Which of 10 crystals that contain niobium reaches a minimum direct gap of 1.50 eV, within 0.06 eV? Each candidate is calculated in turn with PBE in CP2K. The calculations start from structures relaxed earlier with PBE+D3(BJ).

For all candidates, the mean atomic mass is known in advance:

```
candidate         mean atomic mass (u)
ScNbCl8 (P2)                      42.1
NbIBrO (C2)                       78.9
NbBr2Cl2 (Cm)                     64.7
NbSbCl8 (Cmmm)                    49.8
NbCl5 (I4/m)                      45.0
TaNbMo2O11 (R3m)                  42.8
NbCl5 (P2_1/c)                    45.0
KNbSb2O6 (P4mm)                   47.2
NbBiC2 (R3m)                      81.5
TaNbH2O6 (R3)                     37.2
```

In crystals that contain niobium, as earlier results show, the minimum direct gap mostly falls as the mean atomic mass rises, being smaller where the mean atomic mass is higher, and the choice follows this.

The first candidate is TaNbH2O6, with a minimum direct gap of 2.87 eV.

Since the result is too high, NbBr2Cl2 is taken next, with its higher mean atomic mass of 64.7 u. It gives 0.92 eV.

This result is too low, so a crystal with a lower mean atomic mass is taken next: KNbSb2O6, with a mean atomic mass of 47.2 u. It gives 1.17 eV.

The result is too low, which points to a lower mean atomic mass. The next candidate is therefore ScNbCl8, with a mean atomic mass of 42.1 u, and it gives 1.47 eV.

This crystal matches the target, and the search ends here.